The task: find, among 12 crystals of two elements, a crystal whose density is 16.9 g/cm³, within 0.6 g/cm³. Each candidate gets its own HISS calculation in the unnamed code. Our starting point is the mean atomic mass of each candidate, listed below.

```
candidate           mean atomic mass (u)
ZnS (wurtzite)                     48.72
W3Mo (Fm-3m)                      161.87
Mg2C3 (C2/m)                       16.93
AlN (wurtzite)                     20.49
Mg2Ge3 (C2/m)                      53.30
PbS (rock salt)                   119.63
HfN (NiAs type)                    96.25
BaSn5 (P6/mmm)                    121.81
GaBi (rock salt)                  139.35
HfW2 (cubic Laves)                182.06
TaP (rock salt)                   105.96
Pt3Rh (Cu3Au type)                172.04
```

The choice follows a trend seen in earlier results for crystals of two elements. Those with a higher mean atomic mass mostly have a higher density. We start with HfN, whose density comes out at 13.9 g/cm³. Too low. A higher mean atomic mass should help, so we try BaSn5 (121.81 u) and get 6.8 g/cm³. Contrary to the rule of thumb, BaSn5 takes us further from the target. Clearly, the mean atomic mass is not all that counts. Since the value lies below the target, we move to a higher mean atomic mass and take Pt3Rh, at 172.04 u. It yields 19.6 g/cm³. Linear estimate: a mean atomic mass of about 161.44 u. Among the remaining crystals, W3Mo (161.87 u) comes nearest, and its result is 17.2 g/cm³. This is the crystal we are looking for, so the search stops here.